# On the choice of biaxial strain in the (0001) plane that gives TiNbCrN3 (P3m1) a desired volume per atom

For TiNbCrN3 (P3m1), the aim is to find the biaxial strain in the (0001) plane at which the volume per atom comes to 9.718 Å³ within 0.010 Å³. Calculations with PET-OMat-S, carried out in UPET 0.3.1, settle the matter. It should be kept in mind that the available settings are restricted to -3, -2, -1 and 0 %, and no calculation can be performed between or beyond them.

Starting at 0 %, one obtains 9.780 Å³. It is known that stretching a crystal usually gives it more volume. With the current value too high, this fixes the side on which the search must continue, and the run with -1 % returned 9.718 Å³. That is close enough to 9.718 Å³, so no further run is needed.